Using rev-vdW-DF2 in Quantum ESPRESSO 7.5, the ionisation energy is calculated candidate by candidate until one of the 11 sheets that contain cadmium comes within 0.1 eV of 6.4 eV.

From earlier calculations, the candidates have the following values of the band gap.

\begin{tabular}{lrr}
\hline
candidate & form & band gap (eV) \\
\hline
CdPTe3 & 2 layers & 0.58 \\
CdSnP2S6 & 3 layers & 1.51 \\
CdI2 & 3 layers & 2.23 \\
CdPSe3 & 2 layers & 1.15 \\
CdMoTeO6 & 2 layers & 3.03 \\
CdPbBr4 & 2 layers & 2.69 \\
CdPb3O4 & 2 layers & 1.35 \\
CdSnCl4 & 2 layers & 2.91 \\
CdH2O2 & 3 layers & 1.79 \\
CdCl2 & parallel, Cl over Cl & 3.61 \\
CdBr2 & single layer & 3.17 \\
\hline
\end{tabular}

Among sheets that contain cadmium, a larger band gap has mostly gone with a higher ionisation energy in earlier results, and the search uses this as a guide. The search begins with CdPb3O4, which gives 4.3 eV. With the result too low, CdSnCl4 follows, having a larger band gap of 2.91 eV. It gives 7.0 eV. A straight line through the last two results puts the target at a band gap of about 2.56 eV. Of the remaining candidates, CdPbBr4 comes nearest (2.69 eV), and it gives 6.9 eV. By a linear estimate from the last two results, the target corresponds to a band gap of about 1.59 eV. Among those left, CdSnP2S6 is nearest with 1.51 eV. It gives 5.8 eV. A linear estimate from the last two results gives a band gap of about 2.15 eV. With 2.23 eV, CdI2 is the closest of the remaining crystals, and it yields 6.4 eV. This is the crystal that was looked for, so the search ends here.